**Matching the Fermi velocity of LiPtRhBi (F-43m) to a goal through the pressure**

The question here is at which pressure the Fermi velocity of LiPtRhBi (F-43m) reaches 3.00 ×10⁵ m/s, within 0.01 ×10⁵ m/s. We answer it with PBEsol calculations in Quantum ESPRESSO. The available settings are limited to 0, 3, 6 and 9 GPa.

The first run, at 0 GPa, gives 2.82 ×10⁵ m/s. The value from the first run, made at one end of the range of settings, is too low. The remaining candidates all lie on one side of it. Taking 3 GPa next, we get 2.91 ×10⁵ m/s. Drawing a straight line through the last two results, we expect the target near 6.0 GPa. We take the closest available setting, 6 GPa, and get 3.00 ×10⁵ m/s. This lies within the tolerance around the target of 3.00 ×10⁵ m/s, and the search stops after three runs.